The task is to find the biaxial strain in the (100) plane at which the strain normal to the plane of HfPtSe4 (P2/m) reaches 1.424 %, within 0.300 %. We answer this with SevenNet-0+D3(BJ) calculations in SevenNet. The settings we are able to run are -2.4, -1.2, +1.2 and +2.4 %, and no others.

Starting at +1.2 %, we obtain -1.363 %. A value that is too low has to be corrected, and because a crystal that is stretched in a plane usually gets thinner across it, the correction means going to -1.2 %. That run gives 1.494 %. This value is close enough to the target, and we stop after two runs. Between the runs, an interpolation puts exactly 1.424 % at roughly -1.14 %.